# Matching a chosen density among crystals of space group C2/m: a worked exercise

Our target is a density of 5.672 g/cm³, with a tolerance of 0.100 g/cm³. The candidates are 9 crystals of space group C2/m. We compute their densities one by one with PBE in SIESTA 5.4.2. The mean atomic mass of each candidate is already known. It is listed below.

| candidate | mean atomic mass (u) |
|---|---|
| LaMg2TaO6 | 46 |
| Sc5In2N7 | 39 |
| HfMoO5 | 51 |
| K3GaO3 | 34 |
| Ta3V2C5 | 70 |
| Sr2InSbN4 | 58 |
| In3Ge2 | 98 |
| V5WN6 | 44 |
| NiCu6 | 63 |

For crystals of space group C2/m, earlier results link the mean atomic mass to the density. A higher mean atomic mass mostly comes with a higher density. The search follows this trend.

A first calculation for K3GaO3 yields a density of 2.986 g/cm³.

Too low. Next comes Sr2InSbN4, with a higher mean atomic mass of 58 u. It yields 6.378 g/cm³.

From the last two points, a straight line predicts a mean atomic mass of roughly 53 u. The nearest remaining crystal is HfMoO5, with 51 u. It yields 5.709 g/cm³.

The result agrees with the target 5.672 g/cm³ within the tolerance. The search ends with this crystal after three runs.